A search of crystals that contain potassium for a given band gap

The band gap is to be calculated with LDA in VASP, one crystal at a time, until one of 10 crystals that contain potassium is found with a value of 6.94 eV, within 0.10 eV. The geometries come from a prior relaxation with r2SCAN, a method other than the one used for the properties.

The mean atomic mass of each candidate is already known and is listed below.

| candidate | structure | mean atomic mass (u) |
|---|---|---|
| KLiSn4I10 | I422 | 111.9 |
| K2TaBr6 | Fm-3m | 82.1 |
| KAgBr2 | P-3m1 | 76.7 |
| K2NaAlF6 | Fm-3m | 24.2 |
| KNa3Te2O6 | P-3 | 38.3 |
| KNi2Se2 | I4/mmm | 62.9 |
| KScNb2O6 | I-42m | 36.6 |
| KPbBi | Imma | 151.8 |
| KPb2 | cubic Laves | 151.2 |
| KTiTlF6 | P3m1 | 45.0 |

A guide for the search comes from earlier results for crystals that contain potassium. Within this group, a higher mean atomic mass mostly goes with a smaller band gap. The first candidate is KLiSn4I10, with a band gap of 1.37 eV. Since the value is too low, the next crystal should have a lower mean atomic mass. The choice is K2NaAlF6, at 24.2 u, and it yields 6.95 eV. The deviation is within the tolerance. The crystal sought has therefore been found after two runs.